Finding the biaxial strain in the (100) plane that gives SiO2 (Pccn) a chosen density

At which biaxial strain in the (100) plane does the density of SiO2 (Pccn) reach 2.39 g/cm³, within 0.01 g/cm³? This is answered by calculations with Vashishta in LAMMPS. Within this protocol, a run can be made at each of 0, +1, +2 and +3 %, and at no setting outside this list.

Run 1 is made at 0 %. It gives 2.46 g/cm³.
The present result is too high, and stretching a crystal usually lowers its density. This points to +2 % as the next setting. There the value comes out at 2.39 g/cm³.
The result lies close enough to the target of 2.39 g/cm³, and the search stops after two runs.